# Search of films with (10-10) faces for a specified value of ionisation energy

Calculations with PBE in GPAW 26.7.0 are carried out on 11 films with (10-10) faces, one at a time, to find one with an ionisation energy of 5.65 eV, within 0.05 eV. The geometries were taken from an earlier relaxation carried out with PBEsol. For all candidates, the band gap has already been calculated. The values are collected below.

| candidate | crystal structure | film | band gap (eV) |
|---|---|---|---|
| CdTe(10-10) | wurtzite | 15.9 Å | 1.23 |
| GaN(10-10) | – | 14 Å, Ga at the surface | 1.75 |
| GaP(10-10) | wurtzite | 6.6 Å | 1.51 |
| Ga2SbAs(10-10) | – | 8 Å, As at the surface | 0.73 |
| InSb(10-10) | wurtzite | 8.0 Å | 0.77 |
| Ga3As2N(10-10) | – | 10 Å, N at the surface | 0.19 |
| ZnS(10-10) | wurtzite | 16.4 Å | 2.30 |
| ZnSe(10-10) | wurtzite | 13.8 Å | 1.72 |
| Sc2AlN3(10-10) | P-3m1 | 10.7 Å | 0.96 |
| Zn2CdSe3(10-10) | P6_3mc | 10.6 Å | 1.42 |
| Cd4Se3S(10-10) | – | 15 Å, S at the surface | 1.14 |

Previous calculations on films with (10-10) faces show a tendency for the ionisation energy to be higher when the band gap is larger. This tendency informs the choice of the next candidate.

For ZnS(10-10), the first crystal considered, the calculation gives 5.97 eV. This is too high, so a crystal with a smaller band gap is chosen next: GaN(10-10), with a band gap of 1.75 eV. It gives 5.73 eV. From the last two results, a linear estimate indicates a band gap of approximately 1.57 eV. The next candidate is therefore GaP(10-10) (1.51 eV), with the result 5.31 eV. The straight line through the two latest results reaches the target at a band gap near 1.70 eV. ZnSe(10-10), whose band gap of 1.72 eV is the closest among those left, gives 5.65 eV. The value agrees with the target of 5.65 eV within the tolerance, so this crystal is the one being looked for.